For TiSiO4 (C2), what biaxial strain in the (100) plane gives a volume per atom of 18.777 Å³ within 0.030 Å³? Calculations with MACE-MPA-0, done in MACE 0.3.16, will tell us. The available settings are 0, +0.5, +1 and +1.5 %. Any answer therefore has to be one of these values.

At 0 %, the starting point, the calculation yields 18.422 Å³. The result so far is too low. Since stretching a crystal usually gives it more volume, the next setting should lie on the side that corrects this, so we ran +0.5 %, which gave 18.571 Å³. A straight line through the last two runs reaches the target at about +1.19 %. The nearest available setting is +1 %, which gives 18.774 Å³. That is what we were looking for. The run at +1 % gives 18.774 Å³, and the search is finished after three runs.

All runs mentioned so far appear below, listed in the order they were made.

| strain (%) | volume per atom (Å³) |
|---|---|
| 0 | 18.422 |
| 0.5 | 18.571 |
| 1 | 18.774 |